## A screen of films with (110) faces for a desired ionisation energy

The aim is to identify, among 11 films with (110) faces, one with an ionisation energy of 4.5 eV within 0.1 eV, and to this end the candidates are calculated one at a time with PBE+rVV10L in VASP 6.6.1. The calculations start from crystal structures that had already been relaxed with PBE. As a starting point, the table below collects the band gap of each candidate, as obtained in earlier calculations.

```
candidate,crystal structure,film,band gap (eV)
Ge2N2O(110),Imm2,11.8 Å,1.655
KNaCl2(110),–,"8 Å, K at the surface",4.268
NaLiCl2(110),–,"8 Å, Li at the surface",4.456
SiGe(110),zinc blende,"15.8 Å, H-capped",0.875
NaAgCl2(110),–,"8 Å, Ag at the surface",2.201
NaLaO2(110),I4_1/amd,6.8 Å,1.862
NaCl(110),rock salt,14.1 Å,4.208
GaSb(110),zinc blende,8.8 Å,0.484
BAs(110),zinc blende,20.4 Å,0.279
TiSnS4(110),Imma,7.6 Å,0.621
K2IBr(110),P4/mmm,11.9 Å,3.198
```

The choice of candidates is guided by earlier results for films with (110) faces, in which the ionisation energy is mostly higher where the band gap is larger.

For the first candidate, NaLiCl2(110), the result is 6.9 eV. The result lies above the target, so the next candidate should have a smaller band gap. This is SiGe(110), whose band gap is 0.875 eV, and it yields 4.5 eV. This crystal thus meets the target of 4.5 eV, which concludes the search.